Which of 14 crystals of space group R3m that contain selenium has a shear modulus of 12 GPa, within 1 GPa? The shear modulus is calculated for one candidate at a time, with MACE-MPA-0+D3(BJ) in MACE 0.3.16.

For each candidate, earlier calculations provide the volume per atom. These values are given in the table.

```
candidate    volume per atom (Å³)
BiSb3Te3Se3                29.352
Sc2TeSe2                   24.317
In4Se3S                    29.450
VCu3SeS3                   19.280
NbAu3Te3Se                 27.355
Mg5Zn3Se8                  19.355
NbCu3Te3Se                 24.360
ScSb3Te4Se2                28.974
Bi2Te2Se                   32.114
Sb2Te2Se                   29.500
ZnSnSe2                    26.758
NbAg3Te3Se                 30.443
MgZnSe2                    24.435
Sn4TeSeS6                  24.242
```

Among crystals of space group R3m that contain selenium, a larger volume per atom mostly goes with a lower shear modulus. This follows from earlier results and guides the search. First, Sc2TeSe2 is calculated. The result is 26 GPa. Too high. A crystal with a larger volume per atom is next. NbAg3Te3Se has 30.443 Å³ and gives 12 GPa. The result is close enough to the target of 12 GPa. This crystal is the answer, found after two runs.